### What strain along [010] under uniaxial stress gives Al2B4Sb2As3P (Cm) the density we want?

The question here is which strain along [010] under uniaxial stress brings the density of Al2B4Sb2As3P (Cm) to 4.480 g/cm³, within 0.008 g/cm³. We answer it with PET-OMat-S calculations in UPET 0.3.1. Runs are possible at -3, -1.5, 0, +1.5 and +3 %, and at no other settings.

The search opens at 0 %, with a result of 4.520 g/cm³.

With the current value too high, we can use a simple physical fact. Stretching a crystal usually lowers its density. Following this, the search moves to +1.5 % and obtains 4.481 g/cm³.

That is close enough, and the search ends.